### Finding the biaxial strain in the (001) plane that gives HfGeO4 (I4_1/a) the wanted minimum direct gap

At which biaxial strain in the (001) plane does the minimum direct gap of HfGeO4 (I4_1/a) reach 6.17 eV, within 0.03 eV? To answer this, we ran mBJ calculations in VASP 6.6.1. The crystal structures were relaxed with r2SCAN before these calculations. We only have calculations at -1.2, 0, +1.2 and +2.4 %, so those are the settings to choose from.

The first run, at 0 %, gives 6.38 eV. The target is lower than that, but one point isn't enough to know which way to go. A run at +2.4 % gives 5.92 eV.

A linear estimate from the last two runs points to about +1.1 %. We use +1.2 %, the closest setting available, and get 6.15 eV. That counts as a match for the target, and the search ends here after three runs.